Among 11 crystals that contain germanium, I want the one whose band gap comes to 1.17 eV within 0.10 eV. The band gap is calculated with G0W0@PBE in VASP 6.6.1, candidate by candidate. The geometries come from an earlier relaxation with PBE.

The candidates with their known mean atomic mass:

```
candidate	structure	mean atomic mass (u)
GeSnSe2	Cm	87
Ge4TeSe3	R3m	82
TiGe	zinc blende	60
BeGeAs2	I-42d	58
MgTi2GeO6	R3	29
Si7Ge	I-42m	34
GeSnO4	P-42_1m	43
Si7Ge	P-4m2	34
Mg4SiGe	R-3m	33
Si2Ge3Sn	I-4m2	65
HfIn2GeO7	Cm	54
```

Earlier results for crystals that contain germanium show that those with a higher mean atomic mass mostly have a smaller band gap. I use this to choose the next candidate.

For HfIn2GeO7, the first candidate, the band gap is 3.84 eV. Too high, so next a crystal with a higher mean atomic mass: GeSnSe2, at 87 u. It gives 0.24 eV. Linear estimate: a mean atomic mass of about 78 u. Among the remaining crystals Ge4TeSe3 comes closest at 82 u. It gives 0.35 eV. Since the value is too low, I pick Si2Ge3Sn, whose mean atomic mass is lower at 65 u. Result: 0.69 eV. Too low, so next a crystal with a lower mean atomic mass: BeGeAs2, at 58 u. It gives 1.15 eV. This is the crystal sought. Search finished after five runs.